At what strain along [001] under uniaxial stress does the density of ZrNbPb2O6 (P4/mmm) reach 7.982 g/cm³, within 0.006 g/cm³? Calculations with PBE in VASP answer this. Only 0, +1, +2 and +3 % are open to calculation.

A first calculation at 0 % gives 8.110 g/cm³. Current value: too high. Because stretching a crystal usually lowers its density, we move to +2 %. Result: 8.026 g/cm³. A straight line through the last two runs reaches the target near +3.0 %. The nearest available setting is +3 %, which gives 7.984 g/cm³. This is within the tolerance. The search ends.